Using PBEsol in VASP, we search for the biaxial strain in the (001) plane that gives CsAlO2 (Fd-3m) a minimum direct gap of 4.410 eV, within a tolerance of 0.010 eV. Calculations can be done at -1, 0, +1 and +2 % and at no other settings.

A first run at 0 % comes out at 4.379 eV. The value is too low, and one run alone does not show the direction, so we add a run at +2 %. Result: 4.189 eV. That step went the wrong way, so we try −1 %, on the other side. It gives 4.409 eV. This is within the tolerance, and no further runs are needed.

The following table gathers the runs discussed above and keeps the order in which they were run.

| strain (%) | minimum direct gap (eV) |
|---|---|
| 0 | 4.379 |
| 2 | 4.189 |
| −1 | 4.409 |